Determination of the pressure at which SiS2 (P2_1/c) attains a given volume per atom

At what pressure does the volume per atom of SiS2 (P2_1/c) come to 18.857 Å³? A result within 0.200 Å³ is accepted, and each run is made with rVV10 in the unnamed plane-wave code. Only a limited set of settings is available for the calculations, namely 0, 2, 4 and 8 GPa.

First, the calculation is carried out at 0 GPa. The result is 23.119 Å³.
The next setting is fixed by the observation that pressure lowers the volume per atom. As the present value is too high, the run is made at 2 GPa. It gives 21.344 Å³.
A straight-line estimate from the last two runs gives approximately 4.8 GPa. The nearest possible setting, 4 GPa, is taken, and a value of 20.236 Å³ results.
If the last two points are joined by a straight line, the target is met at roughly 6.5 GPa. At 8 GPa, the nearest setting that can be used, the result is 18.760 Å³.
The target of 18.857 Å³ is thus met within the tolerance, and the search is complete after four runs.

The runs are collected in the following table, in the order in which they were made.

| pressure (GPa) | volume per atom (Å³) |
|---|---|
| 0 | 23.119 |
| 2 | 21.344 |
| 4 | 20.236 |
| 8 | 18.760 |